For LiTi4CuS8 (F-43m), we search for the strain along [111] under uniaxial stress that brings the volume per atom to 17.536 Å³ within 0.010 Å³. Each run is a PET-OMAD-S calculation in UPET 0.3.1. For this question the available settings are -2, -1, 0, +1 and +2 %. Intermediate values cannot be run.

We start at 0 % and obtain 17.479 Å³. The result so far is too low, and stretching a crystal usually gives it more volume. On that basis the search continues with +1 %, which returns 17.536 Å³. The result lies within the tolerance, which completes the search after two runs.